Adjusting the pressure to obtain the required lattice parameter c in GaInSb2 (P3m1)

For GaInSb2 (P3m1), the pressure is sought at which the lattice parameter c equals 7.352 Å within 0.005 Å. The search uses PET-OMat-S as implemented in UPET. Only the settings 0, 0.5, 1 and 2 GPa are available for these runs.

Starting at 0 GPa yields 7.462 Å.

The value so far is too high. Since pressure usually shortens the lattice parameters, the next setting lies on the side this indicates, and 1 GPa gives 7.405 Å.

A straight line through the last two runs reaches the target at about 1.93 GPa. The nearest available setting is 2 GPa, which gives 7.354 Å.

This falls within tolerance, so the search is complete after three runs.

For reference, the runs are summarised below in the sequence in which they were made.

| pressure (GPa) | c (Å) |
|---|---|
| 0 | 7.462 |
| 1 | 7.405 |
| 2 | 7.354 |